## A search of crystals that contain titanium for a given Debye temperature

Which of 11 crystals that contain titanium has a Debye temperature of 451 K, within 20 K? The Debye temperature is calculated with PET-OMat-S in UPET, one candidate at a time. The mean nearest-neighbour distance of every candidate has been calculated before. These values appear in the table.

<table>
<tr><th>candidate</th><th>structure</th><th>mean nearest-neighbour distance (Å)</th></tr>
<tr><td>Ti4CN3</td><td>P4/mmm</td><td>2.116</td></tr>
<tr><td>TiTaRu2</td><td>Heusler</td><td>2.708</td></tr>
<tr><td>TiNb3N4</td><td>Pmm2</td><td>2.194</td></tr>
<tr><td>SrTiZnNi2</td><td>Amm2</td><td>2.499</td></tr>
<tr><td>TiNb3Co8</td><td>P3m1</td><td>2.486</td></tr>
<tr><td>Zr3HfTiN5</td><td>Imm2</td><td>2.233</td></tr>
<tr><td>ZrTiRe4</td><td>P6_3mc</td><td>2.732</td></tr>
<tr><td>Ti3V3C2N4</td><td>C2/m</td><td>2.040</td></tr>
<tr><td>HfTiCuSb3</td><td>Pmm2</td><td>2.844</td></tr>
<tr><td>Ti4Nb4Si5Ge3</td><td>Pm</td><td>2.608</td></tr>
<tr><td>TiAl6W</td><td>P4/mmm</td><td>2.704</td></tr>
</table>

The choice is guided by earlier results. For crystals that contain titanium, a larger mean nearest-neighbour distance mostly means a lower Debye temperature. First comes Zr3HfTiN5. The calculated Debye temperature is 592 K. Since the result is too high, the next choice is TiNb3Co8, with a larger mean nearest-neighbour distance of 2.486 Å. The calculation gives 460 K. This crystal is the one we were looking for. The search ends after two runs.